Locating a target band gap within crystals of four elements

The search concerns which of 11 crystals of four elements has a band gap of 0.449 eV to within 0.100 eV. Candidates are evaluated one by one using LDA in CP2K.

The following table lists the candidates together with their mean nearest-neighbour distance, taken from earlier calculations.

```
candidate           mean nearest-neighbour distance (Å)
LaYSc2O6 (I-42m)                                 2.0989
GaTlAsP (Pmm2)                                   2.4504
LaAgNCl (R3m)                                    2.5624
ZnSnAsP (P3m1)                                   2.4253
AlGaIn2Sb4 (P-4m2)                               2.6845
SnPb2TeS2 (C2/c)                                 2.8794
In4SbAs2P (R3m)                                  2.6066
TiSi2SnO8 (P-4m2)                                1.6425
AlGaInAs3 (Imm2)                                 2.4712
AlGa2InS6 (Cm)                                   2.3065
ZrTiTe2N (R3m)                                   2.4583
```

For crystals of four elements, it is known from earlier results that the band gap is mostly smaller where the mean nearest-neighbour distance is larger. This relation is applied when candidates are chosen. The search begins with AlGaIn2Sb4, for which a band gap of 0.150 eV is calculated. The value falls short of the target, so a candidate with a smaller mean nearest-neighbour distance is chosen. For In4SbAs2P (2.6066 Å), 0.000 eV is obtained. For In4SbAs2P, the deviation from the target increases rather than decreases, which shows that the mean nearest-neighbour distance is not all that matters. The search proceeds. As the result is too low, AlGaInAs3 is calculated next, its mean nearest-neighbour distance of 2.4712 Å being smaller. It yields 0.474 eV. A value of 0.474 eV is obtained for AlGaInAs3, which meets the target of 0.449 eV, and the search is concluded after three runs.